### Locating a target band gap among crystals of space group P-3

A band gap of 0.959 eV, within 0.200 eV, is sought among 16 crystals of space group P-3, calculating the candidates one by one with PBEsol in VASP. Earlier calculations supply the mean nearest-neighbour distance of the candidates, which the table below collects.

| candidate | mean nearest-neighbour distance (Å) |
|---|---|
| Mg4Ta2O9 | 1.94 |
| Li14P2N6O3 | 1.85 |
| BaIn2Si2O8 | 1.77 |
| BaLi2MgAs2O8 | 1.86 |
| K2HfSb2S6 | 2.67 |
| Ba3Si6N2O12 | 1.78 |
| Ta4CN | 2.15 |
| K2SnF6 | 2.16 |
| Na2SnAs2S6 | 2.43 |
| K2TeO3 | 2.16 |
| Na2TeO3 | 2.07 |
| BaAl2Si2O8 | 1.73 |
| Ba3P6N8O6 | 1.73 |
| BaSr2Si6N2O12 | 1.77 |
| Cs2Sn2Pb2O7 | 2.17 |
| K2ZrSb2S6 | 2.69 |

The choice is guided by earlier results for crystals of space group P-3, in which the band gap is mostly smaller where the mean nearest-neighbour distance is larger.

1. For BaIn2Si2O8, the first candidate, the band gap comes out as 3.070 eV.
2. Too high. Moving to a larger mean nearest-neighbour distance, the next candidate is Cs2Sn2Pb2O7 (2.17 Å), which gives 2.832 eV.
3. Since the result is too high, Na2SnAs2S6 is taken next, with its larger mean nearest-neighbour distance of 2.43 Å. It gives 0.884 eV.

The crystal sought is thus found, its value meeting the target of 0.959 eV within the tolerance.